The question is which of 12 crystals that contain oxygen reaches a shear modulus of 89 GPa, within 3 GPa. We answer it by calculating one candidate after the other with PBEsol in the unnamed code.

Earlier calculations give the following values of volume per atom for the candidates.

```
candidate  structure  volume per atom (Å³)
CeO2        fluorite                 13.11
Cd2BiSbO6         R3                 13.63
MgCdO2        P4/nmm                 11.38
BaSO4           Cmcm                 16.71
IrO2          rutile                 10.51
Zn2CdO3       Cmc2_1                 13.03
SnSiO4         F-43m                 22.37
Ba2NbGaO6     P4/mmm                 13.08
CdO         wurtzite                 16.09
MgZn2O3         P3m1                 11.82
ScWO4           Cmmm                 11.50
ThZr2O6         C2/m                 14.44
```

Among crystals that contain oxygen, a larger volume per atom has mostly gone together with a lower shear modulus in earlier results, and this guides our choice.

The search opens with CdO. Its shear modulus is 16 GPa. The result is below the target. We therefore try IrO2, with a smaller volume per atom of 10.51 Å³, and obtain 105 GPa. The last two results, joined by a straight line, reach the target at a volume per atom of roughly 11.51 Å³. ScWO4, with 11.50 Å³, is the nearest candidate left, and its result is 88 GPa. The search is finished, since this crystal comes close enough to 89 GPa. It took three runs.